To locate the share of Si replaced by Sn giving a maximum zone-centre vibration frequency of 352.9 cm⁻¹ (within 8.0 cm⁻¹) for SiGe (zinc blende), a series of PET-OMAD-S calculations was run in UPET. The grid of settings comprised 0, 25, 50, 75 and 100 % only.

At 25 %, the initial calculation yielded 378.3 cm⁻¹. The result exceeded the target. With only one point available, the direction of change was unknown, and a further run at 0 % gave 402.7 cm⁻¹. From the last two points, a linear estimate put the target at roughly 51 %. The closest setting, 50 %, was used next and gave 357.6 cm⁻¹. This lay close enough to the target of 352.9 cm⁻¹, and the search stopped after three runs.